Calculations with PBE, performed in SIESTA, are used to find the biaxial strain in the (100) plane that brings the mean nearest-neighbour distance of BaCa2PbO (P4/mmm) to 2.7607 Å within 0.0003 Å. Runs are possible at -0.5, 0, +0.5 and +1 % only, and no other settings were considered.

The first calculation, at +1 %, gives 2.7612 Å. Because stretching a crystal usually moves its atoms apart, and the current value is too high, the search was moved to 0 %. There, 2.7583 Å was obtained. A setting between 0 % and +1 % is required, since the target lies between their results. At +0.5 %, 2.7599 Å is obtained. The target of 2.7607 Å lies between the results for +0.5 % and +1 %, which are neighbouring settings, but neither result is within the tolerance. The closest is +1 %, with 2.7612 Å. Linear interpolation between the two results reaches the target at about +0.81 %.